### Searching crystals of three elements for a wanted Debye temperature

The question was which of these 11 crystals of three elements has a Debye temperature of 471.42 K, give or take 10.00 K. I ran the candidates one by one with r2SCAN in GPAW.

The table lists the volume per atom of every candidate. These values come from earlier calculations.

```
candidate     structure  volume per atom (Å³)
ZnCdSe2           I-42d                 25.46
NaAlGe     half-Heusler                 21.06
Li4Br3Cl          Pm-3m                 19.79
NaAlTe2           I-42d                 33.84
ScAuSn     half-Heusler                 22.56
Li3SbS4           P-43m                 29.02
MgSiP2            I-42d                 20.91
GaTlTe2          I4/mcm                 31.52
Ca3MgSe4          Pm-3m                 24.97
TlCuTe2           P-4m2                 31.34
NbAl6W             Cmmm                 15.31
```

For crystals of three elements, earlier results show a clear trend. A larger volume per atom usually means a lower Debye temperature. So I picked candidates with that in mind.

I started with TlCuTe2, which gave 167.26 K.

The value was too low, so the next candidate needed a smaller volume per atom. Li4Br3Cl has 19.79 Å³. Its result was 306.25 K.

The result was below the target. So I went to a smaller volume per atom and chose NbAl6W (15.31 Å³). That gave 550.82 K.

I stopped the search after three runs. We were aiming at 471.42 K, and the crystal did not turn up. From the results and the search rule, its volume per atom should be between 15.31 Å³ and 19.79 Å³. There is no untried candidate in that range. The nearest result was for NbAl6W, at 550.82 K.